Finding the biaxial strain in the (001) plane that gives CsKY2Cd2N4 (I-42m) the wanted in-plane stress

For CsKY2Cd2N4 (I-42m), we search for the biaxial strain in the (001) plane that gives an in-plane stress of 1.2 GPa within 0.2 GPa, calculating each setting with PBEsol in VASP. Keep in mind that calculations are available only at -1.6, -0.8, +0.8 and +1.6 %, so the answer has to be one of these settings.

Starting at -1.6 %, we find -2.6 GPa. So far the result is too low. Recall that more stretching needs more tensile stress. Following that, we try +0.8 % next and obtain 1.2 GPa. That is close enough to the target of 1.2 GPa, and the search ends after two runs.